## AgGaS2 (I-42d): finding the biaxial strain in the (110) plane that gives the wanted strain normal to the plane

This page records a search for the biaxial strain in the (110) plane that brings the strain normal to the plane of AgGaS2 (I-42d) to 0.8 % (tolerance 0.1 %), using PET-OMat-S in UPET 0.3.1. I have -1.6, -0.8, +0.8 and +1.6 % to choose from when setting up runs, and nothing in between.

I started at +1.6 %, which gives -1.3 %.

The result so far is too low. Since a crystal that is stretched in a plane usually gets thinner across it, I moved to +0.8 %, which gives -0.7 %.

I kept going the same way, to -0.8 %, and got 0.7 %.

This meets the target of 0.8 % within the tolerance, and I stopped after three runs.